### Locating a target ionisation energy among films with (100) faces

A crystal with an ionisation energy of 5.9 eV, within 0.1 eV, was searched for among 11 films with (100) faces. To this end, the ionisation energy was computed with GPAW, using PBEsol, for one candidate at a time.

Below, the mean nearest-neighbour distance known from earlier calculations is tabulated for each of the candidates.

```
candidate        crystal structure                    film  mean nearest-neighbour distance (Å)
ZrTiO4(100)                   Pmma                   3.9 Å                                 1.89
Al5As2P3(100)                 Imm2                   3.9 Å                                 2.32
ZrO2(100)                 P4_2/nmc                   5.4 Å                                 2.06
TaBiTe4(100)                Pmn2_1                   7.7 Å                                 2.71
GeO2(100)                 P4_32_12                   5.0 Å                                 1.78
YClO(100)                   P4/nmm                   7.7 Å                                 2.39
AlInP2(100)                  P-4m2                   6.0 Å                                 2.43
KMg3Tl2Bi3(100)                  –  7 Å, Tl at the surface                                 3.02
PbClF(100)                  P4/nmm                  10.2 Å                                 2.58
ZrS2(100)                   Pca2_1                  12.8 Å                                 2.46
Al3SbAs2(100)                 Imm2                   4.1 Å                                 2.44
```

For films with (100) faces, earlier results indicate that the ionisation energy is mostly lower when the mean nearest-neighbour distance is larger. This relation was applied in selecting the candidates.

Initially, ZrTiO4(100) was calculated, and its ionisation energy was found to be 7.1 eV.

Since the value exceeded the target, Al5As2P3(100), with a larger mean nearest-neighbour distance of 2.32 Å, was calculated next, yielding 5.9 eV.

This crystal is therefore the one that was sought, and the search was ended.